For Cr3Ag2TeS6 (P-62m), the share of S replaced by Se is sought that yields a lattice parameter c of 7.9380 Å, with a tolerance of 0.0200 Å. Answers are obtained from PBEsol calculations carried out with VASP 6.6.1. Runs could be performed exclusively at 0, 16.7, 66.7, 83.3 and 100 %, and no intermediate settings were considered.

A first calculation is made at 100 %, giving 8.4417 Å. A result that is too high at the outermost setting leaves only one direction open. The subsequent run therefore used 83.3 %, for which the value was 8.3779 Å. The direction was right but the step too small. A run at 66.7 %, further along, gives 8.2172 Å. A linear estimate from the last two runs gives about 38 %. The nearest setting that can be used is 16.7 %, yielding 7.9892 Å. A linear estimate based on the last two runs places the target near 5 %. The closest available setting is 0 %, which yields 7.9397 Å. This falls within the tolerance, and the search is accordingly concluded.